We seek the strain along [100] under uniaxial stress at which Ca2SnPBr3 (P4/mmm) has a volume per atom of 28.4 Å³, to within 0.1 Å³. The answer comes from PBEsol calculations run in GPAW. No settings other than -0.75, 0, +0.75 and +1.5 % can be run.

At 0 %, the first calculation gives 28.6 Å³. So far the value is too high. The relevant fact is that stretching a crystal usually gives it more volume. Accordingly, -0.75 % is tried next. Its result is 28.4 Å³. This result is within the tolerance. No further run is needed.